## Tuning the density of Nb4AsP3 (C2) by biaxial strain in the (001) plane

The biaxial strain in the (001) plane is sought at which the density of Nb4AsP3 (C2) comes to 6.29 g/cm³, to within 0.01 g/cm³. Runs use BLYP with SIESTA. Calculations are available only at 0, +0.8, +1.6 and +2.4 %.

First run: 0 %, giving 6.45 g/cm³.

The current result is too high, and stretching a crystal usually lowers its density. The search therefore moves to +1.6 %. This gives 6.29 g/cm³.

The result lies within the tolerance, and the search stops here.